**Finding the biaxial strain in the (001) plane that gives Ti5Se4 (I4/m) the wanted density of states near the Fermi level**

At which biaxial strain in the (001) plane does the density of states near the Fermi level of Ti5Se4 (I4/m) reach 0.708 states/eV per atom, within 0.004 states/eV per atom? To answer this I ran calculations with PBE in the unnamed code. Please keep in mind that the runs are restricted to -1.5, -0.75, 0, +0.75 and +1.5 %.

The first run, at −0.75 %, gave 0.730 states/eV per atom. The result is too high, but a single run cannot indicate the direction. A second run at +0.75 % gave 0.774 states/eV per atom. On a straight line through the two latest runs, the target falls at about −1.50 %. The run at −1.5 %, the closest available, gave 0.709 states/eV per atom. As this is within the tolerance, no further runs were needed. The search took three runs in total.